Using AM05 in SIESTA, we calculated the maximum zone-centre phonon frequency without LO shift for one candidate at a time in order to find which of 13 crystals of space group I4/mmm reaches 257.48 cm⁻¹ within 20.00 cm⁻¹. The candidates and their known mean atomic masses are listed in the table below.

```json
[
  {"candidate": "Hf2Ag", "mean atomic mass (u)": 155},
  {"candidate": "SrCu2S2", "mean atomic mass (u)": 56},
  {"candidate": "LaFe2As2", "mean atomic mass (u)": 80},
  {"candidate": "BaAl4", "mean atomic mass (u)": 49},
  {"candidate": "Li2GeN2", "mean atomic mass (u)": 23},
  {"candidate": "Sc2SeO2", "mean atomic mass (u)": 40},
  {"candidate": "AlAu2", "mean atomic mass (u)": 140},
  {"candidate": "LaPd2P2", "mean atomic mass (u)": 83},
  {"candidate": "AlCd2", "mean atomic mass (u)": 84},
  {"candidate": "NaGa4", "mean atomic mass (u)": 60},
  {"candidate": "AlPt2", "mean atomic mass (u)": 139},
  {"candidate": "YSc2InN4", "mean atomic mass (u)": 44},
  {"candidate": "Cu2PbS2", "mean atomic mass (u)": 80}
]
```

Earlier data for crystals of space group I4/mmm suggest that the mean atomic mass and the maximum zone-centre phonon frequency without LO shift vary in opposite directions: where the mean atomic mass is higher, the maximum zone-centre phonon frequency without LO shift is mostly lower. The choice of candidates followed this pattern.

For the first candidate, Cu2PbS2, the calculation gave 297.31 cm⁻¹.

Since the value was too high, AlCd2 was calculated next, its mean atomic mass of 84 u being higher. The result was 245.29 cm⁻¹.

This crystal thus satisfies the target of 257.48 cm⁻¹ and concludes the search.